The aim here is to find the strain along [0001] under uniaxial stress at which the minimum direct gap of Si3N4 (P6_3/m) reaches 4.15 eV, within 0.03 eV. The calculations use PBEsol+D3(BJ) in SIESTA. The geometries were not relaxed in this step, but earlier with PBEsol. Only the settings 0, +1, +2 and +3 % were available for the calculations.

Our first run is at 0 %, and it comes out at 4.28 eV. With the first run at an extreme setting and its value too high, every remaining setting lies on one side of it. Of these, we take +2 % next, and it gives 3.93 eV. A straight line through the last two runs reaches the target at about +0.7 %. The nearest available setting is +1 %, which gives 4.13 eV. With this result inside the tolerance, we can stop the search.